### Crystals that contain tungsten: locating a crystal with a chosen density

We search 12 crystals that contain tungsten for a density of 16.7 g/cm³. The tolerance is 0.3 g/cm³. Candidates are calculated one after the other with r2SCAN in GPAW.

The known mean atomic masses of the candidates are as follows.

```
candidate          structure  mean atomic mass (u)
HfWC2                   R-3m                 96.59
WMo2N3              P6_3/mmc                 69.63
W3Mo              Cu3Au type                161.87
TaV2W                Heusler                116.67
ZrW3Si8                 Amm2                 72.29
AlW2C               P6_3/mmc                101.67
BaWO3       cubic perovskite                 73.83
WP               zinc blende                107.41
W2Mo                  I4/mmm                154.54
Ti3Al2W3C4              P3m1                 66.43
Mg4WSiO8                P3m1                 31.22
WMo2Si6                 C222                 60.47
```

For crystals that contain tungsten, mean atomic mass and density mostly rise together in earlier results. A higher mean atomic mass therefore suggests a higher density.

We start with HfWC2. It gives 14.2 g/cm³.

Below the target, the search moves to a higher mean atomic mass and takes TaV2W (116.67 u). This gives 12.8 g/cm³.

Against expectation, TaV2W moved the result away from the target. Mean atomic mass is only part of the picture. The search continues. Since the value is too low, we try W2Mo. Its mean atomic mass of 154.54 u is higher. The result is 16.2 g/cm³.

A straight line through the last two results puts the target at a mean atomic mass of about 160.11 u. Of the remaining candidates, W3Mo comes nearest, at 161.87 u. It gives 16.6 g/cm³.

The result is close enough to 16.7 g/cm³, so this is the crystal looked for.